Finding a crystal with a wanted band gap among crystals of space group C2/m that contain oxygen

Which of the 14 crystals of space group C2/m that contain oxygen reaches a band gap of 4.341 eV, within 0.200 eV? We answer this by calculating candidates one at a time with RPBE in GPAW 26.7.0. The crystal structures were relaxed beforehand with PBEsol, a different method from the one used for these values.

Below is the mean atomic mass of each candidate, which is available before any of the new calculations.

| candidate | mean atomic mass (u) |
|---|---|
| LiNbO3 | 30 |
| Sc2Si2O7 | 23 |
| Ga4GeO8 | 37 |
| LiTaO3 | 47 |
| Ga4SiO8 | 33 |
| Cr3SnO8 | 34 |
| Sc2Ti2O7 | 27 |
| AlGaO3 | 29 |
| HfGa4O8 | 45 |
| Sr2HfRuO6 | 55 |
| In2Si2O7 | 36 |
| Ga4SnO8 | 40 |
| HfRuPb2O6 | 79 |
| Y2Si2O7 | 31 |

We let earlier results guide the search. For crystals of space group C2/m that contain oxygen, those with a higher mean atomic mass have mostly shown a smaller band gap. We started with Sc2Ti2O7, which gives 3.766 eV. The target lies higher, so we went to a crystal with a lower mean atomic mass: Sc2Si2O7, at 23 u, which gives 4.518 eV. The result lies close enough to 4.341 eV, which makes this crystal the one we wanted. The search ended after two runs.